# Locating the pressure at which BaHfAl2O6 (P4/mmm) reached the desired volume per atom

The question was at which pressure the volume per atom of BaHfAl2O6 (P4/mmm) would reach 10.329 Å³, within 0.020 Å³. Calculations with CHGNet 0.3.0 in the chgnet package were used to answer it. Only the settings 0, 2.5, 5 and 7.5 GPa were open to calculation.

Starting at 0 GPa, the calculation gave 10.675 Å³. The value obtained so far was too high. Since pressure lowers the volume per atom, the next run used 5 GPa, which gave 10.427 Å³. A straight line through the last two runs reached the target at about 7.0 GPa. The nearest available setting was 7.5 GPa, which gave 10.330 Å³. The result was therefore close enough to the target of 10.329 Å³, and no further runs were made.